We are given 14 films that contain sulfur and wish to find one whose minimum direct gap lies within 0.080 eV of 0.826 eV. The minimum direct gap is computed for a single candidate at a time, with PBEsol in Quantum ESPRESSO.

For each candidate the mean nearest-neighbour distance has been calculated before, and the values are listed in the table.

| candidate | crystal structure | film | mean nearest-neighbour distance (Å) |
|---|---|---|---|
| Zn2SO(110) | P4/mmm | 4.7 Å | 2.140 |
| PbSO3(010) | P2_1/m | 8.0 Å | 1.736 |
| CsSO2F(010) | Pnma | 6.3 Å | 1.863 |
| Hg5SeS4(100) | I-4m2 | 6.3 Å | 2.505 |
| BeCdSeS(11-20) | R3m | 7.7 Å | 2.189 |
| PbS(110) | rock salt | 16.7 Å | 2.790 |
| CdS(10-10) | wurtzite | 14.3 Å | 2.484 |
| Pb6Te3Se2S(010) | C2/m | 19.9 Å | 2.976 |
| Sn5Se4S(11-20) | R-3m | 8.4 Å | 2.726 |
| MgCd3Se2S2(010) | Cm | 4.2 Å | 2.450 |
| CdHgSeS(11-20) | R3m | 6.4 Å | 2.515 |
| MgPbSeS(11-20) | R3m | 8.0 Å | 2.546 |
| Pb2SeS(11-20) | P3m1 | 10.4 Å | 2.750 |
| ZnS(110) | zinc blende | 7.6 Å | 2.265 |

Earlier results for films that contain sulfur show that those with a larger mean nearest-neighbour distance mostly have a smaller minimum direct gap. We use this to guide the choice. For the first candidate, CdHgSeS(11-20), we obtain a minimum direct gap of 1.084 eV. That is too high, so we turn to a crystal with a larger mean nearest-neighbour distance: Sn5Se4S(11-20), whose mean nearest-neighbour distance is 2.726 Å. It gives 0.749 eV. This is the crystal we were looking for, so the search ends here.